Task: pick out, from 8 crystals of three elements, one with a minimum optical phonon frequency of 186.8 cm⁻¹ (within 3.0 cm⁻¹). The minimum optical phonon frequency comes from PET-OMat-S runs in UPET, one crystal per run. From earlier calculations we have the bulk modulus of all candidates. The table lists them.

| candidate | structure | bulk modulus (GPa) |
|---|---|---|
| BeHg2Te3 | Imm2 | 38.88 |
| CoNiB2 | Pmc2_1 | 278.69 |
| GaNi6Si2 | P-62m | 186.61 |
| LaNdH6 | R-3m | 78.58 |
| Al10NiW | P312 | 110.70 |
| CuAuSn2 | P-31m | 69.32 |
| AlCoNi2 | R-3m | 168.23 |
| V3C2F | P-4m2 | 153.25 |

In crystals of three elements, bulk modulus and minimum optical phonon frequency mostly move together. Those with a higher bulk modulus tend to have a higher minimum optical phonon frequency. We choose with this in mind.

We begin with BeHg2Te3. It gives 24.3 cm⁻¹. This is below the target. Next comes CoNiB2, whose bulk modulus is higher: 278.69 GPa. It gives 186.7 cm⁻¹. This crystal meets the target of 186.8 cm⁻¹. The search is complete.